The task is to find the strain along [010] under uniaxial stress that brings the mean nearest-neighbour distance of MgZnO2 (C2/m) to 2.107 Å, within 0.001 Å. Calculations with PBEsol in VASP answer it. We restrict the search to 0, +1, +2 and +3 %, since the setup allows runs at these settings only.

The first result is 2.091 Å, at +3 %. Because the first run starts at the end of the available range and falls short of the target, the search continues only on the remaining side. Setting +2 % follows and yields 2.099 Å. The last two runs define a straight line that meets the target at roughly +1.0 %. We take +1 %, the nearest available setting, and obtain 2.107 Å. That meets the tolerance, and the search for 2.107 Å ends here.